### The ionisation energy of Zn4TeSe2S (P3m1) as a function of thickness of a film with (11-20) faces

The question is at which thickness of a film with (11-20) faces the ionisation energy of Zn4TeSe2S (P3m1) reaches 5.720 eV, within 0.030 eV. Calculations with PBEsol in the unnamed code answer it. Calculations are available only at 4, 6, 8 and 10 Å, so the answer must be chosen from these settings.

At 4 Å, the starting point, the result is 5.938 eV. The value from the first run, made at a limiting setting, exceeds the target. The search therefore continues on the only side left, where 6 Å gives 5.734 eV. This agrees with the target of 5.720 eV within the tolerance, so the search ends after two runs.